## Search over pressure for a chosen minimum direct gap of Al2BN3 (P3m1)

The minimum direct gap of Al2BN3 (P3m1) depends on the pressure. The aim is a value of 5.051 eV, within 0.020 eV. The runs use r2SCAN in GPAW. Calculations are available only at 0, 2, 4, 6 and 8 GPa.

At 4 GPa, the first run gives 5.234 eV.

This value is too high. One run does not show which way to go. A second run is therefore made at 2 GPa. It gives 5.148 eV.

A straight line through the last two runs reaches the target at about −0.3 GPa. The nearest available setting is 0 GPa. It gives 5.059 eV.

The result matches the target of 5.051 eV within the tolerance. No further run is needed.